A target band gap among crystals of space group Pnnm

Which of 11 crystals of space group Pnnm has a band gap of 4.83 eV, within 0.30 eV? To find out, we calculate the band gap with HSE06@PBE in GPAW for one candidate after another. All crystal structures were first relaxed with PBEsol, and the calculations were then done on those structures.

The mean atomic mass of each candidate is already known and is listed below.

| candidate | mean atomic mass (u) |
|---|---|
| Al2SiO5 | 20.26 |
| RuAs2 | 83.64 |
| ZnCl2 | 45.43 |
| OsSe2 | 116.06 |
| AlHO2 | 15.00 |
| GeC | 42.32 |
| CaF2 | 26.02 |
| CaI2 | 97.96 |
| CdCl2 | 61.10 |
| AlH3 | 7.50 |
| OsAs2 | 113.36 |

The choice is guided by what earlier results show for crystals of space group Pnnm: where the mean atomic mass is higher, the band gap is mostly smaller. The first candidate is OsSe2, whose band gap comes out at 0.93 eV. Too low. Moving to a lower mean atomic mass, the search takes CdCl2, at 61.10 u, which returns 4.02 eV. A straight line through the last two results puts the target at a mean atomic mass of about 46.69 u. Of the remaining candidates, ZnCl2 comes nearest (45.43 u), and it gives 4.70 eV. ZnCl2 meets the target with 4.70 eV. The search took three runs.